We have been working through 14 crystals of two elements to find one with a volume per atom of 18.58 Å³, within 0.90 Å³, by calculating the volume per atom of each candidate in turn with PBE in VASP 6.6.1. The table below gives the mean atomic mass of each candidate, which was known before the search began.

```
candidate    structure  mean atomic mass (u)
Be3I2             R-3c                    56
Li3H8             R-3m                     3
BN            P4_2/mnm                    12
AlCo           WC type                    43
RbBr3           I4/mmm                    81
KMo          CsCl type                    68
Zr2H3           P4/mmm                    37
GeS        zinc blende                    52
Sc3S          P6_3/mmc                    42
GaSb4           I4/mmm                   111
Ca3Ru       Cu3Au type                    55
MgH2          I4_1/amd                     9
AgAu             Fd-3m                   152
AgB             P4/mmm                    59
```

For crystals of two elements, previous results indicate that the volume per atom tends to be larger where the mean atomic mass is higher, and the choice of the next candidate followed this trend. Our starting point was Zr2H3, for which the calculation gave 14.89 Å³. As that fell short of the target, GeS followed, a crystal with a higher mean atomic mass (52 u), and it gave 28.20 Å³. The last two results, joined by a straight line, suggest a mean atomic mass of about 41 u. The nearest remaining candidate is Sc3S (42 u), for which we found 19.17 Å³. That matches the target of 18.58 Å³, and the search was complete.